The aim is to find the biaxial strain in the (0001) plane at which the volume per atom of TaNb2CN2 (P-6m2) reaches 11.54 Å³, within 0.06 Å³. Calculations with PET-MAD-S 1.6 in UPET 0.3.1 are used to answer this. Only the settings 0, +1.5, +3 and +4.5 % were available for the runs.

The search begins at 0 %, with a result of 11.10 Å³. At this point the result is too low. It is known that stretching a crystal usually gives it more volume. This points the search toward +1.5 %, where the value is 11.39 Å³.

Moving on in the same direction, the next run at +3 % yields 11.67 Å³, as the previous step was not large enough. Both neighbouring settings, +1.5 % and +3 %, miss the tolerance, although the target of 11.54 Å³ lies between their results. The search therefore reports +3 % as the closest, with 11.67 Å³. Interpolating linearly between the two results gives an estimate of about +2.3 %.